### A wanted formation energy sought among crystals of space group P4mm

To identify which of 15 crystals of space group P4mm reaches a formation energy of -0.43 eV/atom, within 0.07 eV/atom, the candidates are calculated in turn with LDA in CP2K. The mean nearest-neighbour distance of each candidate is known from earlier calculations and is listed below.

| candidate | mean nearest-neighbour distance (Å) |
|---|---|
| GeSnTeSe | 2.76 |
| Na2Mn2CS | 2.30 |
| Ga2BiSb | 2.81 |
| Zn2HgBiP | 2.61 |
| AlIn4Sb4As | 2.83 |
| Cd8Te2Se3S3 | 2.68 |
| CdSn5O6 | 2.19 |
| AlCuO2 | 1.91 |
| Fe2TeSe | 2.42 |
| KTi2PC | 2.28 |
| PbTiO3 | 1.98 |
| CoSbO3 | 1.92 |
| AlInPI | 2.74 |
| Zn2HgAsP | 2.50 |
| CoPO3 | 1.84 |

Among crystals of space group P4mm, a higher formation energy is mostly seen where the mean nearest-neighbour distance is larger, according to earlier results. This guides the selection.

The search starts with Na2Mn2CS, giving -0.22 eV/atom.

The result exceeds the target, and a candidate with a smaller mean nearest-neighbour distance is therefore chosen, namely CdSn5O6 (2.19 Å). It yields -1.26 eV/atom.

With a straight line through the last two results, the target is placed at a mean nearest-neighbour distance of about 2.28 Å. Of the candidates left, KTi2PC is nearest, at 2.28 Å, and the result is -0.44 eV/atom.

The crystal sought is thus found after three runs.